### Tuning the band gap of ZnS (wurtzite) by strain along [11-20] under uniaxial stress

Calculations (HSE06@PBE, GPAW) are used to find at which strain along [11-20] under uniaxial stress the band gap of ZnS (wurtzite) equals 3.43 eV, to within 0.01 eV. The crystal structures had been relaxed beforehand with PBEsol. No settings other than -3, -2, -1 and 0 % can be run.

The first run is made at 0 %. Result: 3.46 eV. The first run was made at an end of the available range and gave a value that was too high, so only settings on one side remain. −2 % was run next and gave 3.40 eV. A straight line through the last two runs reaches the target at about −1.0 %. The nearest available setting, −1 %, gives 3.43 eV. The result lies within the tolerance of the target, so the search was ended after three runs.